At what pressure does the maximum zone-centre phonon frequency without LO shift of GaInSbAs (R3m) come to 258.8 cm⁻¹, within 2.0 cm⁻¹? Calculations with PBE in VASP will settle this. We should keep in mind that runs can only be made at the following settings: 0, 2, 4 and 6 GPa.

The first run, at 4 GPa, gives 250.7 cm⁻¹. The value is below the target. With a single point the direction is not yet known, so a second run follows at 2 GPa. It gives 240.4 cm⁻¹. If we draw a straight line through the last two points, it meets the target near 5.6 GPa. We take 6 GPa, the closest setting we have, and obtain 260.0 cm⁻¹. This is within the tolerance, and the search is complete after three runs.